The strain along [100] under uniaxial stress is sought at which Sr2RuSnO6 (I4/m) has a mean nearest-neighbour distance of 2.1407 Å within 0.0005 Å. Each run is a MACE-MPA-0 calculation in MACE. The accessible settings are limited to -2.4, -1.2, 0, +1.2 and +2.4 %.

The first run, at 0 %, gives 2.1448 Å.

So far the value is too high, and stretching a crystal usually moves its atoms apart. This points to -1.2 %, which gives 2.1405 Å.

The target 2.1407 Å is met within the tolerance, which ends the search after two runs.